Picking one of the crystals of space group C2/m by its effective hole mass

Which of 10 crystals of space group C2/m has an effective hole mass of 1.245 mₑ, within 0.080 mₑ? The effective hole mass is calculated with PBEsol in Quantum ESPRESSO, one candidate at a time. For each candidate, the band gap is already available from earlier work. The table lists them.

```
candidate   band gap (eV)
BaSrMg4Sb4            0.9
LiCrS2                0.8
Sc4InN5               0.7
Hf3SiO8               2.8
Li2CdSiO4             2.3
Rb2CaHfSe4            0.9
BaSi2O5               3.6
YCO                   2.9
Y6TaNbO14             3.0
Zr3Si2O10             2.7
```

To choose among the candidates, we use what earlier results show for crystals of space group C2/m: a larger band gap mostly comes with a larger effective hole mass.

We start with YCO. Its effective hole mass comes out as 2.303 mₑ. Too high, so a smaller band gap is wanted next. BaSrMg4Sb4, with 0.9 eV, gives 0.221 mₑ. Below the target. Next is Li2CdSiO4, with a band gap of 2.3 eV, which is larger. The calculation gives 1.263 mₑ. This crystal is the one that was looked for, so the search stops here.